To identify the biaxial strain in the (001) plane giving a volume per atom of 22.758 Å³ (tolerance 0.040 Å³) for Ga3AlAs4 (P-4m2), we performed PBEsol calculations in GPAW 26.7.0 at several settings. Runs are available at -1, 0, +1 and +2 % and at no other settings.

At 0 %, the calculated value is 23.013 Å³. The value obtained so far is too high. Since stretching a crystal usually gives it more volume, the next run was made at −1 %, which gives 22.770 Å³. As this falls within the tolerance, the search stops, having taken two runs in total.